Finding a crystal with a chosen transverse speed of sound among crystals of 5 elements

The task is to find, among 13 crystals of 5 elements, a crystal with a transverse speed of sound of 3.61 km/s, to within 0.07 km/s. Each candidate is calculated separately with PET-OMAD-S in UPET. For every candidate, the volume per atom is already known from earlier calculations. Here they are.

```
candidate	structure	volume per atom (Å³)
Ta4NbWC2N4	Imm2	11.358
Al2GaInSb2P2	Cm	25.470
AlGa2In2SbAs4	Cm	25.985
Zn5CdTe2Se3S	Cm	24.549
ZrHf3Si4Se2S2	I4mm	17.014
GaIn3SbAs2P	Pm	27.515
Cd2SiGeAs3P	P1	23.591
AgAuHgSiTe4	I-4	30.620
AlIn5Sb4AsN	Pm	28.658
Sr4Hf4Pb4BiAs	P1	28.124
TaNbSbPS2	Cm	18.633
MgAlIn3CdS8	R3m	21.612
AlGaIn4Sb2P4	Cm	26.244
```

Earlier results for crystals of 5 elements show that those with a larger volume per atom mostly have a lower transverse speed of sound. We use this to guide the choice.

1. We start the search with AlIn5Sb4AsN and obtain 1.89 km/s.
2. That is too low, so next we pick a crystal with a smaller volume per atom: Ta4NbWC2N4, at 11.358 Å³. It gives 3.62 km/s.

That is close enough to 3.61 km/s, and the search ends with this crystal.